Goal: find the biaxial strain in the (001) plane at which the density of ZrHfO4 (P2_1) reaches 8.21 g/cm³, within 0.02 g/cm³. Calculated with PET-OMAD-S in UPET 0.3.1. Settings are limited to -1.2, 0, +1.2 and +2.4 %. Other values cannot be run.

Initial setting 0 %. Got 8.35 g/cm³.

The result is too high. From physics, stretching a crystal usually lowers its density. So the search goes to +2.4 %. It gives 8.09 g/cm³.

By a straight line through the last two points, the target lies at about +1.3 %. The run at +1.2 %, the closest setting available, gives 8.22 g/cm³.

This meets the target of 8.21 g/cm³. Done after three runs.